Which pressure gives InP (zinc blende) the wanted lattice parameter a

The lattice parameter a of InP (zinc blende) depends on the pressure. Which pressure gives 5.74 Å, within 0.01 Å? PBEsol calculations in Quantum ESPRESSO 7.5 are used to find out. Runs are available only at 0, 2, 4 and 6 GPa.

The first run is at 0 GPa. It gives 5.88 Å. Current value: too high. It is known that pressure usually shortens the lattice parameters. That points to 2 GPa, which gives 5.83 Å. By a straight line through the last two results, the target lies near 5.6 GPa. So the next run is at 6 GPa. It gives 5.73 Å. This is within the tolerance. The search ends.

All runs are listed below in the order in which they were made.

\begin{tabular}{lr}
\hline
pressure (GPa) & a (Å) \\
\hline
0 & 5.88 \\
2 & 5.83 \\
6 & 5.73 \\
\hline
\end{tabular}